## Finding the thickness of a film with (11-20) faces at which NaSnP (P6_3mc) has a given surface energy

Find the thickness of a film with (11-20) faces for which the surface energy of NaSnP (P6_3mc) equals 0.53 J/m², within 0.01 J/m². The calculations use r2SCAN and run in VASP. Calculations are available only at 3.9, 5.9, 7.9 and 9.8 Å.

Start with 7.9 Å. The calculation returns 0.62 J/m². The value is above the target. We do not yet know the direction. A second run at 5.9 Å gives 0.58 J/m². We moved in the right direction but fell short. We go on to 3.9 Å. The result is 0.53 J/m². The target of 0.53 J/m² is reached within the tolerance. The search ends after three runs.